To establish the biaxial strain in the (0001) plane that gives ScGaN2 (P3m1) an in-plane stress of -5.48 GPa, within 0.50 GPa, a series of PBEsol calculations is run in Quantum ESPRESSO. Calculations are available only at -2, -1, +1 and +2 %.

The search begins at -1 %, where the result is -2.42 GPa.

The value obtained so far is too high. Since more stretching needs more tensile stress, the next setting is -2 %, which gives -5.15 GPa. This is within the tolerance of the target, and the search ends here.